The aim was to find, among 10 crystals of four elements, one whose Young's modulus is 93.8 GPa to within 7.0 GPa, calculating candidates one after another with SevenNet-l3i5 in SevenNet. From earlier calculations, the candidates have the following values of volume per atom.

| candidate | structure | volume per atom (Å³) |
|---|---|---|
| Al3Ga3As2P4 | Cm | 21.606 |
| MgZnIn4O8 | F-43m | 13.284 |
| SrRu2PbO6 | Imm2 | 12.667 |
| K2LiOs2O6 | R-3 | 14.117 |
| Y3GaCu4O8 | C2/m | 14.576 |
| YScGa4N6 | Cm | 13.116 |
| InAuPdSn | P3m1 | 22.082 |
| HfSi2SnO8 | I-4m2 | 10.996 |
| Hf2TiVO8 | P-1 | 11.583 |
| Al3GaInAs5 | Cm | 24.843 |

For crystals of four elements, earlier results show a lower Young's modulus mostly where the volume per atom is larger, so this trend guides the search. The search began with Al3GaInAs5, with a result of 75.8 GPa. As this falls short of the target, we moved to InAuPdSn, a crystal with a smaller volume per atom (22.082 Å³), which gives 43.6 GPa. Against the rule of thumb, InAuPdSn took the value further from the target, which shows that the volume per atom alone does not decide the outcome. The search went on. Since the result is too low, we chose Al3Ga3As2P4, whose volume per atom is smaller at 21.606 Å³, and obtained 95.1 GPa. That is close enough to the target, 93.8 GPa, and the search ends with this crystal after three runs.